### Screening crystals of space group Cm that contain oxygen by minimum direct gap

Which of 12 crystals of space group Cm that contain oxygen has a minimum direct gap of 3.805 eV, within 0.100 eV? You calculate the minimum direct gap for one candidate at a time with PBEsol in the unnamed code.

For each candidate we already know the formation energy from previous calculations, as the table shows.

```json
[
  {"candidate": "MgZn4CdO6", "formation energy (eV/atom)": -1.5778},
  {"candidate": "AlGa2BiO6", "formation energy (eV/atom)": -1.9142},
  {"candidate": "MgZn6CdO8", "formation energy (eV/atom)": -1.5480},
  {"candidate": "NbGa2SbO8", "formation energy (eV/atom)": -1.9647},
  {"candidate": "In2SiGeO7", "formation energy (eV/atom)": -1.9948},
  {"candidate": "YAlGa2O6", "formation energy (eV/atom)": -2.5553},
  {"candidate": "LaScTa2O8", "formation energy (eV/atom)": -3.1987},
  {"candidate": "MgZnCdO3", "formation energy (eV/atom)": -1.6972},
  {"candidate": "CdSn5O6", "formation energy (eV/atom)": -1.1681},
  {"candidate": "TaVAl2O8", "formation energy (eV/atom)": -2.8160},
  {"candidate": "LuScTa2O8", "formation energy (eV/atom)": -3.1632},
  {"candidate": "ZrHf2Pb3O9", "formation energy (eV/atom)": -2.5574}
]
```

The choice follows a trend from earlier results for crystals of space group Cm that contain oxygen. Where the formation energy is higher, the minimum direct gap is mostly smaller.

MgZnCdO3 comes first, with a minimum direct gap of 0.816 eV. That is too low, so the next candidate has a lower formation energy: LuScTa2O8, with −3.1632 eV/atom. It gives 3.751 eV. The value is close enough to 3.805 eV, so this crystal is the answer.